Among 12 crystals of four elements, a crystal with a bulk modulus of 93 GPa within 6 GPa is sought. The candidates are calculated one after another with PBE in Quantum ESPRESSO 7.5.

Values of the mean nearest-neighbour distance are available from earlier calculations for all candidates and are collected in the table below.

```
candidate	structure	mean nearest-neighbour distance (Å)
Sc2TaNbO8	P2	1.9563
Zn4TeSe2S	P3m1	2.4615
Nb2MoCN2	P-6m2	2.2012
AlGaInP3	Cm	2.4080
CaAg2IN	P4/mmm	2.5077
AlInCdO4	R3m	2.0167
CsRbHfCl6	F-43m	2.7506
SrLi4Se2Br2	P4/mmm	2.6437
ScGaInN3	P3m1	2.2286
Ba2SrPbO	P4/mmm	2.9207
AlGa2SbP2	P3m1	2.4275
Li2TaSbO6	R3	1.9832
```

Earlier results indicate that, within crystals of four elements, the bulk modulus mostly falls as the mean nearest-neighbour distance rises: those with a larger mean nearest-neighbour distance have a lower bulk modulus. The search was directed on this basis.

The first crystal examined is CaAg2IN, and its bulk modulus is 62 GPa.

The value is too low, and AlGaInP3, having a smaller mean nearest-neighbour distance of 2.4080 Å, is therefore examined. It gives 72 GPa.

From a straight line through the last two points, the target is expected near a mean nearest-neighbour distance of 2.1986 Å. Among those remaining, Nb2MoCN2 (2.2012 Å) is nearest, and its calculation gives 310 GPa.

This result is too high, so a crystal with a larger mean nearest-neighbour distance is taken next: ScGaInN3, with a mean nearest-neighbour distance of 2.2286 Å. It gives 186 GPa.

After four runs, the search was concluded without a match. A mean nearest-neighbour distance between 2.2286 Å and 2.4080 Å is indicated for the sought crystal by the guiding rule and the data collected, but no untried candidate lies within that range. The nearest result was that of AlGaInP3, 72 GPa.